This search goes through 11 crystals that contain zinc to find a band gap of 3.3 eV, within 0.2 eV. One candidate is calculated at a time, using HSE06@PBE in GPAW. The crystal structures were relaxed beforehand with PBE.

The mean atomic mass of every candidate is known beforehand:

| candidate | structure | mean atomic mass (u) |
|---|---|---|
| ZnCd3Te4 | Cm | 114.13 |
| KNaZn2F6 | Fm-3m | 30.68 |
| ZnCl2 | I-42d | 45.43 |
| HfZn4SnO8 | P2/m | 49.05 |
| ZnAl2P2I2 | C2 | 62.16 |
| Zn3CdTe4 | P3m1 | 102.37 |
| MgZn3Se2S2 | P3m1 | 55.31 |
| HfZnIn2O6 | R-3 | 56.95 |
| Mg3Zn5O8 | Pm | 32.99 |
| MgZnCd2Te3Se | Pmm2 | 97.03 |
| Zn2Ga2O5 | P6_3/mmc | 38.91 |

In crystals that contain zinc, as earlier results show, the band gap mostly falls as the mean atomic mass rises: a higher mean atomic mass goes with a smaller band gap. This guides the search.

The first calculation, for MgZnCd2Te3Se, gives 1.6 eV. Since the value is too low, ZnAl2P2I2 is chosen next for its lower mean atomic mass, 62.16 u. It gives 1.8 eV. Too low. The search moves to a lower mean atomic mass and takes Mg3Zn5O8 (32.99 u). Its result is 3.2 eV. The result meets the target value 3.3 eV. This crystal is the one sought, found after three runs.